Searching crystals that contain tantalum for a wanted formation energy

Of 12 crystals that contain tantalum, I want the one whose formation energy is -2.1658 eV/atom, within 0.1000 eV/atom. Calculations with SevenNet-0 in SevenNet are done for one candidate at a time. The following table gives the known mean atomic mass for every candidate.

| candidate | mean atomic mass (u) |
|---|---|
| TaCoRhRu (Pmmm) | 110.97 |
| TaVN2 (Imm2) | 64.98 |
| TaW3 (P2/m) | 183.12 |
| ScTaO4 (P2/c) | 48.32 |
| NaLiTa2O6 (R3) | 48.78 |
| Zr2Ta3 (R-3m) | 145.06 |
| TiTaC (R3m) | 80.28 |
| TaSi3Ge4 (P-43m) | 69.47 |
| TiTaAl4 (Imma) | 56.12 |
| LiTaNbHO6 (R3) | 37.78 |
| Ta2VN3 (Amm2) | 75.81 |
| Ta2VN3 (P-62m) | 75.81 |

For crystals that contain tantalum, those whose mean atomic mass is higher have mostly had a formation energy that is higher as well, according to earlier results. That guides which candidate comes next.

First candidate: TiTaC, with a formation energy of -0.6970 eV/atom.

Since the value is too high, a lower mean atomic mass is needed. LiTaNbHO6 has 37.78 u and gives -2.2342 eV/atom.

The search ends with LiTaNbHO6, which gives -2.2342 eV/atom, close enough to -2.1658 eV/atom, after two runs.